## A hunt through films that contain cobalt for a given density of states near the Fermi level

We have 11 films that contain cobalt and want one with a density of states near the Fermi level of 0.5 states/eV per atom, give or take 0.1 states/eV per atom. Each candidate gets its own PBEsol calculation in VASP.

From earlier calculations, the mean nearest-neighbour distance of each candidate is known. The values are as follows.

```
candidate        crystal structure                    film  mean nearest-neighbour distance (Å)
Al2CoIr(110)                P4/mmm                   4.1 Å                               2.4596
CoNiPt2(110)                     –  8 Å, Ni at the surface                               2.5586
CoP(001)                      Pnma                  13.7 Å                               2.1762
AlCo2Si2(11-20)              P-3m1                   5.8 Å                               2.2791
Co2Cu3(001)                   Immm                  18.9 Å                               2.4326
LiCoAs(001)                 P4/nmm                  12.1 Å                               2.4335
CoSe(10-10)              NiAs type                  12.3 Å                               2.3623
Al2CoCu3(11-20)               R-3m                   5.8 Å                               2.3270
GaCo3(0001)               P6_3/mmc                   6.1 Å                               2.4523
CoNi2Si6(10-10)              P-3m1                  13.1 Å                               2.2760
CoNi2Pt3(110)               P4/mmm                   3.8 Å                               2.4956
```

Earlier results for films that contain cobalt show that those with a larger mean nearest-neighbour distance mostly have a higher density of states near the Fermi level as well. This trend guides the choice of candidates. We begin with GaCo3(0001), which gives 1.3 states/eV per atom. To bring the value down, we try CoP(001), with a mean nearest-neighbour distance of 2.1762 Å, which is smaller. It returns 0.4 states/eV per atom. This crystal fits the target, and the search finishes after two runs.